To find which of 10 crystals of four elements has a band gap of 5.8 eV within 0.2 eV, candidates are calculated singly with HSE06@PBE in GPAW 26.7.0. The crystal structures were relaxed beforehand with r2SCAN.

The table lists the known mean atomic mass of every candidate.

| candidate | structure | mean atomic mass (u) |
|---|---|---|
| Cd3SiGe2N6 | C2/m | 50 |
| Al3SbAsP | P3m1 | 51 |
| CsRb3As4O8 | Pm | 51 |
| SiGeSnTe6 | Cc | 109 |
| LaZrNO2 | Pmma | 55 |
| Zn2BeHg3S6 | Cm | 78 |
| Ba4CaSn5O15 | P4/mmm | 57 |
| NaCNO | R3m | 16 |
| AlInCd2O5 | P6_3/mmc | 50 |
| Zn3CdTe2Se2 | Pm | 90 |

The choice among crystals of four elements is guided by earlier results. Within crystals of four elements, a higher mean atomic mass mostly comes with a smaller band gap.

Zn3CdTe2Se2 comes first and gives a band gap of 1.4 eV. Since the value is below the target, NaCNO is chosen for its lower mean atomic mass of 16 u. Its result is 5.9 eV. This is the crystal that was looked for, and the search ends.